The question was at which biaxial strain in the (11-20) plane the minimum direct gap of TiO2 (P3_221) would reach 5.214 eV, within 0.010 eV. Calculations with HSE06 in Quantum ESPRESSO were used to answer it. Before these calculations, the structures had been relaxed with a different method, PBEsol. Calculations could be performed at -2.4, -1.2, 0, +1.2 and +2.4 %, and at these settings alone.

At 0 %, the first calculation yielded 5.162 eV.

The value was too low. Since one run alone did not indicate the direction, a second one followed at -1.2 %, giving 5.214 eV. Since the value was within the tolerance, the search concluded, having required two runs in all.